Selection of a crystal by effective electron mass from crystals of space group Pm-3m

Among 11 crystals of space group Pm-3m, one with an effective electron mass of 0.467 mₑ, within 0.020 mₑ, is sought. The effective electron mass is calculated for one candidate after another with PBEsol in VASP. The table below lists the band gap of the candidates as known from earlier calculations.

| candidate | band gap (eV) |
|---|---|
| Sr3PbTe4 | 1.31 |
| Cs3KI4 | 3.75 |
| Sr3PbS4 | 1.35 |
| K3SF | 2.44 |
| Ba4SeO3 | 1.80 |
| Li4H3I | 3.41 |
| Ca4SeO3 | 2.59 |
| Sr3PbO4 | 1.49 |
| Sr3PbSe4 | 1.28 |
| Rb4BrCl3 | 4.65 |
| K4H3I | 2.95 |

Among crystals of space group Pm-3m, a larger effective electron mass is mostly seen where the band gap is larger, according to earlier results. This guides the selection.

The first candidate is Li4H3I, for which an effective electron mass of 0.612 mₑ is obtained.

The value lies above the target. The next candidate, K3SF, has a smaller band gap (2.44 eV) and yields 0.325 mₑ.

A band gap of about 2.92 eV is estimated for the target by a straight line through the last two points. K4H3I, with 2.95 eV, comes nearest and yields 0.552 mₑ.

The last two results, joined by a straight line, suggest a band gap of about 2.76 eV. Among those left, Ca4SeO3 (2.59 eV) is closest, and it gives 0.473 mₑ.

The target is met by this crystal, so no further candidates are examined.